## Which of the crystals that contain caesium has the wanted Debye temperature

We want a crystal with a Debye temperature of 186.84 K, to within 7.00 K, from a list of 12 crystals that contain caesium. The calculations, with PET-MAD-S 1.6 in UPET, go one candidate at a time. The starting point is the volume per atom of each candidate, which earlier calculations have already supplied:

```json
[
  {"candidate": "CsPbCl2F (Cmmm)", "volume per atom (Å³)": 31.2},
  {"candidate": "CsSr2AsI2 (P-6m2)", "volume per atom (Å³)": 40.8},
  {"candidate": "Cs2NaAlCl6 (Fm-3m)", "volume per atom (Å³)": 27.2},
  {"candidate": "CsKClF (P4/mmm)", "volume per atom (Å³)": 32.9},
  {"candidate": "CsRbNaScF6 (P4_2/mmc)", "volume per atom (Å³)": 16.4},
  {"candidate": "Cs2SnF6 (Fm-3m)", "volume per atom (Å³)": 21.3},
  {"candidate": "CsKMg2F6 (Fm-3m)", "volume per atom (Å³)": 13.8},
  {"candidate": "Cs3Br2Cl (P-6m2)", "volume per atom (Å³)": 46.4},
  {"candidate": "CsRbClF (P4/mmm)", "volume per atom (Å³)": 34.3},
  {"candidate": "Cs2NaYCl6 (Fm-3m)", "volume per atom (Å³)": 31.0},
  {"candidate": "CsSrBr2Cl (Pm)", "volume per atom (Å³)": 40.5},
  {"candidate": "Cs2InAgClF5 (I4mm)", "volume per atom (Å³)": 20.8}
]
```

For crystals that contain caesium, earlier results suggest a useful rule: where the volume per atom is larger, the Debye temperature is mostly lower. This helps decide which candidate to try.

The first candidate is CsKMg2F6, whose Debye temperature comes out at 470.50 K.

The result is above the target. Turning to a crystal with a larger volume per atom, we pick Cs3Br2Cl (46.4 Å³) and get 114.05 K.

A linear estimate from the two latest results suggests a volume per atom of roughly 39.7 Å³. Among those not yet tried, CsSrBr2Cl is nearest, with 40.5 Å³. Its result is 152.50 K.

A straight line through the last two results puts the target at a volume per atom of about 35.2 Å³. Of the candidates left, CsRbClF comes nearest (34.3 Å³), and it gives 172.42 K.

Following a straight line through the latest pair of results gives a volume per atom of about 29.8 Å³. At 31.0 Å³, Cs2NaYCl6 is the closest candidate left, and it gives 209.82 K.

Joining the last two results with a straight line points to a volume per atom near 33.0 Å³. The closest remaining candidate is CsKClF, at 32.9 Å³, which yields 183.93 K.

With this, the target of 186.84 K is met within the tolerance, and the search among the crystals is over.